So for Sr2SnO4 (I4/mmm), we're looking for the biaxial strain in the (100) plane where the strain normal to the plane comes out at −1.355 %, within 0.100 %. The runs are SevenNet-0, done in SevenNet. We can't pick any setting we like. We can run at -2.4, -1.2, +1.2 and +2.4 %, and only there.

Let's begin at −2.4 %. We get 1.535 %. Right now we are too high. Here is the physics: a crystal that is stretched in a plane usually gets thinner across it. That points to +1.2 %. The result is −0.683 %. Put a straight line through those two points. The target sits at roughly +2.3 %. We run +2.4 %, the nearest setting, and get −1.294 %. That is close enough to −1.355 %. The search is done after three runs.